At which biaxial strain in its plane does the mean nearest-neighbour distance of Bi2Te2Se (single layer) reach 3.091 Å within 0.001 Å? Determined by calculations with MACE-MPA-0 in MACE. Only the settings 0, +0.8, +1.6 and +2.4 % are available for runs.

At 0 % the value is 3.079 Å.

As stretching a crystal usually moves its atoms apart, a value that is too low points to +0.8 %. That run gives 3.085 Å.

A straight line through the last two results points to about +1.60 %. The nearest setting, +1.6 %, gives 3.091 Å.

The search is complete after three runs, as this result lies within tolerance.